## Biaxial strain in the (001) plane as a control on the mean nearest-neighbour distance of In6AsP5 (C222)

This exercise finds the biaxial strain in the (001) plane giving In6AsP5 (C222) a mean nearest-neighbour distance of 2.5510 Å, within 0.0010 Å. All runs are PBEsol calculations in Quantum ESPRESSO. The choice of settings is limited to 0, +1, +2 and +3 %.

We start at +2 % and obtain 2.5668 Å. The value so far is too high. Since stretching a crystal usually moves its atoms apart, the next run uses 0 %. It gives 2.5513 Å. This falls within the tolerance. The search is complete after two runs.